**Selecting from point defects in crystals that contain arsenic by change in volume per atom**

Among 10 point defects in crystals that contain arsenic, we look for a change in volume per atom of -3.1 %, to within 0.1 %, running PBEsol in the unnamed plane-wave code for one candidate after another.

Listed below is the distance to the site's neighbours for each candidate, taken from earlier calculations.

| candidate | crystal structure | defect | mean distance to neighbours (Å) |
|---|---|---|---|
| AlAs | zinc blende | Bi-doped, cell of 54 atoms | 2.64 |
| HfMoAs4 | Cm | Zn-doped, cell of 36 atoms | 2.91 |
| VCrAs2 | Pmc2_1 | 12.5% P | 2.50 |
| Ba2Mn3As2O2 | I-4m2 | Te-doped, cell of 36 atoms | 2.63 |
| Ca3Ag3SbAs2 | P-62m | Zn-doped, cell of 54 atoms | 3.14 |
| ZrPd7As2 | I4/mmm | Nb-doped, cell of 50 atoms | 2.78 |
| SrPdAs | P6_3/mmc | Ag-doped, cell of 24 atoms | 2.52 |
| Cu3AsS4 | I-42m | N-doped, cell of 32 atoms | 1.92 |
| CuGe2As3 | Cc | Si-doped, cell of 36 atoms | 2.40 |
| AlGa5As3P3 | Pm | Si-doped, cell of 24 atoms | 2.39 |

Guiding the choice is a trend from earlier results for point defects in crystals that contain arsenic: those with a larger distance to the site's neighbours mostly have a larger change in volume per atom.

1. The first candidate is Nb-doped ZrPd7As2, and its change in volume per atom comes out as -0.2 %.
2. Too high. Turning to a smaller distance to the site's neighbours, the next candidate is N-doped Cu3AsS4 (1.92 Å), which gives -3.1 %.

That matches the target of -3.1 %, so this is the crystal the search was looking for. Total: two runs.